A mean nearest-neighbour distance of 2.5121 Å, within 0.0006 Å, was sought for TaMoSe3S (P3m1) by varying the biaxial strain in the (0001) plane. All runs were performed with PBE+D3(BJ) in GPAW 26.7.0. Results can be obtained at -1, -0.5, 0, +0.5 and +1 %, and at no other settings.

The first run, at 0 %, gave 2.5173 Å. Because stretching a crystal usually moves its atoms apart, a value that is too high indicates on which side the next setting should lie. Accordingly, −0.5 % was tried, with a result of 2.5138 Å. The direction proved correct but the step too small, and a further run at −1 % gave 2.5108 Å. The search ended without a suitable setting. The target of 2.5121 Å lies between the results for the neighbouring settings −1 % and −0.5 %, but neither is within the tolerance. The closer of the two is −1 %, with 2.5108 Å, and a straight line between the two results reaches the target at about −0.78 %.